The task is to find, among 8 crystals that contain selenium, one with an effective hole mass of 0.217 mₑ within 0.010 mₑ. Candidates are calculated one after another using r2SCAN in VASP. For each candidate the band gap is known from earlier work, and the values are shown below.

```
candidate    structure  band gap (eV)
Sc2GeTe2Se2       Imm2           0.64
Ge6Te5Se            Cm           0.59
Cd5HgSeS5           Cm           1.10
AlGaCu2Se4      P222_1           0.96
Sn2Pb3Te4Se        R3m           0.51
Ca2MgSe3         P-3m1           2.68
HfSiSe4       I4_1/amd           1.10
Pb7Te3Se3S          Cm           0.80
```

Earlier results for crystals that contain selenium show that those with a larger band gap mostly have a larger effective hole mass, and we use this to guide the choice. The first candidate is Sc2GeTe2Se2, whose effective hole mass comes out at 0.535 mₑ. To bring the value down, we pick a crystal with a smaller band gap: Sn2Pb3Te4Se, at 0.51 eV. This gives 0.110 mₑ. The value lies below the target, and the next choice is therefore Ge6Te5Se, with a larger band gap of 0.59 eV. Its result is 0.212 mₑ. This crystal meets the requirement, so no further candidates need to be checked.